### Search for a target band gap among crystals that contain phosphorus

The aim was to find which of 8 crystals that contain phosphorus has a band gap of 0.997 eV, within 0.050 eV. Candidates were calculated one after another using PBEsol in SIESTA. The calculations used structures that had previously been relaxed with r2SCAN.

Each candidate is listed below with its known mean atomic mass.

| candidate | structure | mean atomic mass (u) |
|---|---|---|
| Al4AsP3 | Cm | 34.47 |
| Al5As3P2 | Imm2 | 42.16 |
| Ta2NbP3 | P3m1 | 91.29 |
| Zn4Sn4Sb2AsP5 | P1 | 75.60 |
| AlIn7AsP7 | Pm | 70.15 |
| Ga3B2P5 | R3m | 38.57 |
| HfNi4P2 | P4_2/mnm | 67.89 |
| Cd2GeSnAsP3 | Pc | 73.00 |

For crystals that contain phosphorus, earlier results indicate that the band gap is mostly smaller where the mean atomic mass is higher. The choice of candidates follows this trend.

We started with Ta2NbP3, which gave 0.000 eV.

To raise the result, the next candidate needed a lower mean atomic mass. Al5As3P2, with 42.16 u, gave 1.244 eV.

The value was too high. The next candidate, HfNi4P2, has a higher mean atomic mass of 67.89 u, and it gave 0.000 eV.

After three runs, no candidate met the search criterion. The values obtained, together with the selection rule, place the mean atomic mass of the sought crystal between 42.16 u and 67.89 u. No remaining untested crystal has a mean atomic mass in that range. The nearest value, 1.244 eV, was obtained for Al5As3P2.